We looked for the share of Na replaced by Li that brings the mean nearest-neighbour distance of NaH (rock salt) to 2.18 Å (tolerance 0.02 Å), calculating with PBE in Quantum ESPRESSO. Only 0, 25, 50, 75 and 100 % can be used as settings for the runs.

At 25 % the result is 2.34 Å. The value is above the target. With only one point the direction is unclear, so a second run at 75 % was made, giving 2.14 Å. The target is enclosed by 25 % and 75 %. A run at 50 %, between them, yields 2.24 Å. No available setting hits 2.18 Å closely enough. It sits between the values for the neighbouring settings 50 % and 75 %, with 75 % the closer at 2.14 Å. A linear estimate between the two reaches the target at about 65 %.